# Tuning the minimum direct gap of PbTiO3 (cubic perovskite) through the pressure

I wanted to find the pressure at which PbTiO3 (cubic perovskite) has a minimum direct gap of 1.593 eV (tolerance 0.006 eV), so I ran FLEUR with PBEsol at several settings. I should mention that the geometries were relaxed beforehand with PBE. Of all the settings, only 0, 4, 8, 12 and 16 GPa are open to me for runs.

I began with 12 GPa, which gave 1.529 eV. The value was below the target. Since a single run doesn't show the direction, I made a second one at 4 GPa, which gave 1.590 eV. This meets the target of 1.593 eV within the tolerance, and I ended the search after two runs.